This search looked for a crystal among 8 films with (11-20) faces whose electron affinity was 2.90 eV to within 0.06 eV. Each candidate was calculated separately with HSE06 in Quantum ESPRESSO 7.5. The crystal structures had been relaxed with r2SCAN before these calculations.

The following values of band gap, one per candidate, came from earlier calculations.

```
candidate,crystal structure,film,band gap (eV)
B2PN(11-20),R3m,8.7 Å,1.21
SrZrO2(11-20),R3m,5.5 Å,0.30
TiSi3C4(11-20),P3m1,6.3 Å,1.95
Al2PN(11-20),P3m1,6.9 Å,2.42
YH2Cl(11-20),P6/mmm,7.6 Å,2.94
Al2O3(11-20),R3m,6.0 Å,5.76
AlBN2(11-20),P3m1,8.6 Å,3.85
CaZn2P2(11-20),P-3m1,4.0 Å,2.38
```

In earlier results for films with (11-20) faces, a smaller electron affinity was mostly found where the band gap was larger. This trend guided the search.

Starting with B2PN(11-20), the result was 4.15 eV.

The value was too high. The search moved to a larger band gap with AlBN2(11-20) (3.85 eV), which gave 1.97 eV.

A straight line through the last two results gave about 2.72 eV for the band gap at the target. The candidate left closest to this was YH2Cl(11-20), at 2.94 eV, and it gave 2.92 eV.

This crystal met the tolerance, and the search ended with it. In total, three runs were made.